**A worked search: the band gap of crystals that contain arsenic**

In this example we had 15 crystals that contain arsenic and wanted to find one with a band gap of 8.12 eV, within 0.20 eV. We calculated the band gap with mBJ in VASP 6.6.1, one candidate at a time. Before these calculations, the crystal structures had been relaxed with PBEsol.

The table below lists the mean atomic mass of each candidate, which was already known before the search.

| candidate | structure | mean atomic mass (u) |
|---|---|---|
| AlGaIn4Sb2As4 | C2 | 92 |
| Al5GaSbAs5 | Pm | 58 |
| LiMgAs | half-Heusler | 35 |
| HfCdAs2O8 | I-4m2 | 47 |
| Si3GeAs4SeO | P1 | 55 |
| MgZnAs2O7 | C2 | 32 |
| GaIn2AsP2 | I-4m2 | 73 |
| Ga3As2P | P3m1 | 65 |
| CaMgAsI | Pmm2 | 67 |
| AlGa3As3P | Pm | 61 |
| InAsO4 | P3_121 | 42 |
| B2AsN | P-4m2 | 28 |
| LiAsF6 | R-3 | 24 |
| Sr4As2O | I4/mmm | 74 |
| Al2BiAs | P3m1 | 84 |

We used a trend seen in earlier results for crystals that contain arsenic: those with a higher mean atomic mass mostly had a smaller band gap. This guided which candidate we picked.

1. The first candidate was HfCdAs2O8, and its band gap came out as 4.81 eV.
2. This was too low, so next we chose a crystal with a lower mean atomic mass: B2AsN, whose mean atomic mass is 28 u. It gave 0.47 eV.
3. With B2AsN the value went the wrong way, even though the rule of thumb said otherwise. The mean atomic mass was clearly not the only factor. We kept searching. We were below the target. Following the rule of thumb, we tried LiAsF6, whose mean atomic mass of 24 u is lower. The result was 8.01 eV.

That was close enough, and we had found the crystal we were after.